Finding the pressure at which LiCoO2 (R-3m) reaches a wanted elastic constant C33

We look for the pressure at which LiCoO2 (R-3m) has an elastic constant C33 of 248 GPa (to within 4 GPa), using PBEsol in Quantum ESPRESSO 7.5. Runs can be performed at 0, 5, 10 and 15 GPa, but not at any intermediate setting.

Starting at 0 GPa, we obtain 225 GPa. Starting from an extreme setting, the first result came out too low. This leaves the settings on one side only, and the next run, with 5 GPa, yields 249 GPa. This lies within the tolerance, which completes the search.